### Among point defects in crystals that contain selenium: a crystal with a specified defect formation energy

Calculations with LDA in CP2K 2026.2 are run on one candidate at a time to find which of 10 point defects in crystals that contain selenium has a defect formation energy of −0.97 eV, within 0.20 eV.

Earlier calculations give the following maximum shift of a host atom for each candidate.

| candidate | crystal structure | defect | max. shift of a host atom (Å) |
|---|---|---|---|
| Bi4Se3 | R-3m | Bi vacancy (next to 6 Se), cell of 27 atoms | 0.3 |
| TiMoTe2Se2 | P-6m2 | Te vacancy, cell of 23 atoms | 0.6 |
| Mo4Te3Se2S3 | Cm | Mo vacancy (next to 1 S, 2 Se and 3 Te), cell of 23 atoms | 0.5 |
| BiSb3Te4Se2 | Cm | Te vacancy (site 1 of 4), cell of 29 atoms | 0.3 |
| Ge3TeSeS | P3m1 | S-on-Te antisite, cell of 24 atoms | 0.2 |
| Hg2SeS | P-4m2 | Hg vacancy, cell of 31 atoms | 0.4 |
| Al8Te4SeS3 | – | Se-on-Te antisite (site 1 of 2), sheet, cell of 32 atoms | 0.1 |
| ZrTiSe4 | P2/m | Zr vacancy, cell of 23 atoms | 0.4 |
| BiSb5Te6Se3 | Cm | Te vacancy (site 5 of 6), cell of 44 atoms | 0.2 |
| InSe | R3m | Se vacancy (site 2 of 2), cell of 27 atoms | 0.4 |

Among point defects in crystals that contain selenium, a larger maximum shift of a host atom has mostly gone with a higher defect formation energy in earlier results. The choice follows this.

Starting with the Se vacancy in InSe, the calculated defect formation energy is 2.27 eV.

Above target. Next is the S-on-Te antisite in Ge3TeSeS, whose maximum shift of a host atom is smaller, at 0.2 Å. It returns −0.50 eV.

The last result is too high, so a crystal with a smaller maximum shift of a host atom comes next: the Se-on-Te antisite in Al8Te4SeS3, at 0.1 Å. It gives −0.95 eV.

Close enough to −0.97 eV, so this crystal is the one looked for.